Identifying a crystal of suitable minimum direct gap among crystals that contain antimony

To find a minimum direct gap of 1.925 eV within 0.060 eV among 9 crystals that contain antimony, the candidates are calculated one by one with B3LYP in VASP. All calculations start from structures relaxed beforehand with r2SCAN.

The following table gives the known mean atomic mass of every candidate.

```
candidate,structure,mean atomic mass (u)
Ga2SbAs,P-4m2,84.03
AgSbO3,R-3,55.53
AlGaIn2Sb4,Amm2,101.67
NbFeSb,half-Heusler,90.17
NaSbO3,R-3,38.55
Al6SbAsP4,C222,40.21
Ga5SbAsP3,R3m,63.82
Zn2SiGeSb4,Pc,89.81
Al7Sb2As2P3,R3m,48.23
```

For crystals that contain antimony, earlier results indicate that the mean atomic mass and the minimum direct gap mostly move in opposite directions: a higher mean atomic mass tends to accompany a smaller value of minimum direct gap. The choice of candidates follows this.

The first candidate is Zn2SiGeSb4, with a minimum direct gap of 1.189 eV. Because the result is too low, Ga2SbAs is calculated next. Its mean atomic mass of 84.03 u is lower, and it yields 0.904 eV. Against the rule of thumb, the result for Ga2SbAs lies further from the target. The mean atomic mass alone does not determine the outcome, so the search proceeds. To raise the value, the next candidate is Ga5SbAsP3, with a lower mean atomic mass of 63.82 u. Its result is 0.825 eV. The result for Ga5SbAsP3 moved away from the target, against the rule of thumb, so the mean atomic mass does not account for everything. The search continues. Because the result is too low, Al7Sb2As2P3 is calculated next. Its mean atomic mass of 48.23 u is lower, and it yields 1.900 eV. This crystal fulfils the condition, which concludes the search.